Which of the single layers that contain sulfur came closest to the wanted minimum direct gap

In this example we had 11 single layers that contain sulfur and wanted to find one with a minimum direct gap of 2.59 eV, within 0.07 eV. We calculated the minimum direct gap with r2SCAN in GPAW 26.7.0, one candidate at a time.

Before starting, we collected the mean nearest-neighbour distance of every candidate from earlier calculations, as shown in the following table.

```
candidate   mean nearest-neighbour distance (Å)
Ga4Se3S                                   2.418
Hf2SeS3                                   2.566
Ge2Se3S                                   2.487
GeBiSbS4                                  2.666
ZrSn2Se3S3                                2.591
ZnSnS2                                    2.421
HgSnS2                                    2.561
Ga4TeSe2S                                 2.448
Pt2Se3S                                   2.455
W2SeS3                                    2.427
PtSnSe3S                                  2.498
```

Among single layers that contain sulfur, a larger mean nearest-neighbour distance had mostly gone together with a smaller minimum direct gap in earlier results. This pattern helped us decide which candidate to try.

We started with ZrSn2Se3S3. Its minimum direct gap was 1.23 eV. The result was below the target. We therefore picked W2SeS3, with a smaller mean nearest-neighbour distance of 2.427 Å, and got 1.85 eV. This was too low, so next we chose a crystal with a smaller mean nearest-neighbour distance: Ga4Se3S, whose mean nearest-neighbour distance is 2.418 Å. It gave 2.58 eV. Since this matched the target of 2.59 eV closely enough, we had found the crystal we wanted.